**Matching a wanted ionisation energy within a set of films with (11-20) faces**

We want to find, among 10 films with (11-20) faces, a crystal whose ionisation energy is 7.2 eV, allowing 0.1 eV. The ionisation energy is calculated for one candidate after another with vdW-DF in SIESTA 5.4.2. The structures used here were not relaxed with the same method. They had been relaxed earlier with PBEsol. Earlier calculations give the band gap of each candidate, as listed below.

```
candidate,crystal structure,film,band gap (eV)
NaInSe2(11-20),R-3m,6.0 Å,0.933
InGaZnO4(11-20),R3m,8.3 Å,1.582
Na3LiS4(11-20),P-6m2,8.6 Å,1.426
AlInO3(11-20),R3c,7.7 Å,1.872
K4PdPt(11-20),R-3m,5.4 Å,1.034
AlGaPN(11-20),–,"8 Å, N at the surface",0.218
GaAlN2(11-20),P3m1,4.7 Å,1.695
ZnGeO3(11-20),R-3,7.5 Å,2.136
AlGaO3(11-20),R3c,4.9 Å,2.074
AlGaAsP(11-20),–,"8 Å, As at the surface",1.224
```

We are guided by earlier results for films with (11-20) faces, in which those with a larger band gap mostly show a higher ionisation energy. The search begins with NaInSe2(11-20), whose ionisation energy turns out to be 4.6 eV. Since the value is too low, we pick a candidate with a larger band gap. That is AlInO3(11-20), at 1.872 eV, which yields 6.7 eV. The straight line through the two most recent results meets the target at a band gap near 2.096 eV. So AlGaO3(11-20) is next, at 2.074 eV, and it gives 6.9 eV. That is too low, so we turn to a crystal with a larger band gap: ZnGeO3(11-20), whose band gap is 2.136 eV. It gives 7.2 eV. With this crystal the target of 7.2 eV is met, and the search ends after four runs.